**Tuning the change in volume per atom of CuAu (P4/mmm) by pressure**

We want to find the pressure at which CuAu (P4/mmm) has a change in volume per atom of −6.8 %, within 0.2 %. The runs are done with PBE, using Quantum ESPRESSO 7.5. We should keep in mind that runs can only be made at the following settings: 3, 6, 9 and 12 GPa.

A first run at 9 GPa yields −5.2 %. The result lies above the target, and one run alone does not tell us the direction. At 12 GPa we get −6.7 %. The result is close enough to the target of −6.8 %, and no further runs are needed.